Biaxial strain in the (0001) plane as a means to set the volume per atom of Ba2LaTaO6 (R-3)

This section finds the biaxial strain in the (0001) plane at which Ba2LaTaO6 (R-3) has a volume per atom of 15.68 Å³, within 0.02 Å³. The runs use PBEsol in SIESTA. Runs are available only at -3, -2, -1 and 0 %.

Starting at 0 %, the value is 15.93 Å³. So far the value is too high. It is known that stretching a crystal usually gives it more volume. The search therefore moves to -1 %, which gives 15.78 Å³.

A linear estimate from the last two runs puts the target near -1.7 %. The closest available setting is -2 %, which gives 15.67 Å³. This lies close enough to the target of 15.68 Å³. The search stops after three runs.